Among 8 crystals of space group C2/m, a crystal is sought whose volume per atom equals 14.3 Å³ to within 0.3 Å³. Candidates are calculated one after the other with PBE in the unnamed plane-wave code.

Prior to the search, the mean atomic mass of each candidate is known. These values are given below.

| candidate | mean atomic mass (u) |
|---|---|
| Hf3S5 | 86.97 |
| CaB6 | 14.99 |
| Pd | 106.42 |
| Ba | 137.33 |
| Fe3CoGe4 | 64.62 |
| Al4GaRu2 | 54.26 |
| Ga | 69.72 |
| SiB2 | 16.57 |

The choice is guided by earlier results for crystals of space group C2/m, in which those with a higher mean atomic mass mostly also have a larger volume per atom.

Starting with Ga, the calculation gives a volume per atom of 19.2 Å³. This is too high, so a crystal with a lower mean atomic mass is taken next: Al4GaRu2, whose mean atomic mass is 54.26 u. It gives 15.8 Å³. Since the value is too high, a candidate with a lower mean atomic mass follows, namely SiB2 with 16.57 u. The calculation gives 9.9 Å³. The search ends here without a match. Taken together with the guiding rule, the results so far place the mean atomic mass of the wanted crystal between 16.57 u and 54.26 u, yet none of the untried candidates falls in this interval. The closest result, obtained after three runs, was that of Al4GaRu2, at 15.8 Å³.